At which biaxial strain in the (0001) plane does the minimum direct gap of Ba2NF (P-3m1) come to 1.54 eV, within 0.01 eV? We run PW91 calculations in FLEUR to find out. Before these calculations, PBE relaxes all crystal structures. At present the workflow accepts just the settings 0, +1.5, +3 and +4.5 %.

We start at +3 % and get 1.59 eV. We are above the target, but one result cannot show the direction. A second run at +1.5 % gives 1.63 eV. Drawing a straight line through the last two results, we expect the target at about +4.9 %. The closest setting we can use is +4.5 %, which gives 1.54 eV. The result matches 1.54 eV within the tolerance, and the search stops after three runs.